### Search over pressure for the wanted volume per atom of Cu3Pt (Cu3Au type)

This part of the work searches over pressure for Cu3Pt (Cu3Au type) until its volume per atom matches 12.51 Å³ to within 0.04 Å³, using PW91 calculations in SIESTA. We can carry out the calculations at 0, 3, 6, 9 and 12 GPa, and at no other settings.

At 0 GPa, the starting point, the result is 12.87 Å³. Our current value is too high, and pressure lowers the volume per atom. That tells us which side to search, so the next setting was 6 GPa, giving 12.49 Å³. This is close enough to the target of 12.51 Å³, and we stop after two runs. By interpolation between the runs, exactly 12.51 Å³ lies at about 5.68 GPa.